# Finding the biaxial strain in the (001) plane that gives WTeSe (Pm) the wanted density

The task is to find the biaxial strain in the (001) plane that brings the density of WTeSe (Pm) to 9.373 g/cm³, within 0.010 g/cm³, using PBE+D3(BJ) in VASP 6.6.1. Here the choice is fixed in advance: a run is possible at -1, 0, +1 and +2 % and at no other setting.

The first run, at 0 %, gives 9.428 g/cm³.

So far the result is too high. We know that stretching a crystal usually lowers its density. That points us to +1 %, which comes out at 9.376 g/cm³. Close enough to 9.373 g/cm³, and the search ends after two runs.